We look for a crystal among 11 crystals that contain antimony whose maximum zone-centre phonon frequency without LO shift is 325.1 cm⁻¹, to within 20.0 cm⁻¹. Each candidate is calculated in turn with SevenNet-0, using SevenNet 0.13.0. The following table lists the volume per atom of each candidate, taken from earlier calculations.

```
candidate,structure,volume per atom (Å³)
Ga5SbAs2P2,R3m,23.53
LaSbO4,Cmc2_1,14.06
BiSbO4,P2_1/c,15.29
Ga3In3SbAs5,Pm,27.69
Al3InSbAs3,Ima2,26.49
BSbO4,I4_1/amd,9.42
CuSbSe2,R3m,27.07
Si3Sb4,P6_3,32.65
SrDyMgSbO6,F-43m,14.40
InAlSb2,P3m1,33.25
GaAlSb2,R3m,30.21
```

Among crystals that contain antimony, a larger volume per atom has mostly gone together with a lower maximum zone-centre phonon frequency without LO shift in earlier results. The search uses this as a guide.

1. A first calculation, for GaAlSb2, yields 280.5 cm⁻¹.
2. The result lies below the target. We therefore move to a smaller volume per atom and calculate Ga3In3SbAs5 (27.69 Å³), which yields 211.6 cm⁻¹.
3. Against expectation, the result for Ga3In3SbAs5 is further off. The volume per atom is only a rough guide, and the search proceeds. To bring the value up, we go to a smaller volume per atom. The candidate Ga5SbAs2P2, at 23.53 Å³, gives 335.8 cm⁻¹.

The search is complete after three runs, with this crystal as the result.